**Target lattice parameter a of TiS2 (rutile): determination of the pressure**

At which pressure does the lattice parameter a of TiS2 (rutile) reach 5.833 Å, within 0.010 Å? Calculations with PET-MAD-S 1.6 in UPET 0.3.1 answer this. The choice of setting is restricted to 0, 2, 4 and 6 GPa.

Starting at 0 GPa gives 5.854 Å. The value so far is too high. Since pressure usually shortens the lattice parameters, the next setting is 4 GPa, which gives 5.766 Å. The results at 0 GPa and 4 GPa bracket the target. A run at 2 GPa, between them, gives 5.806 Å. No setting meets the tolerance. The target 5.833 Å lies between the results for 0 GPa and 2 GPa, but neither is close enough. The nearest is 0 GPa, with 5.854 Å. Linear interpolation reaches the target at about 0.9 GPa.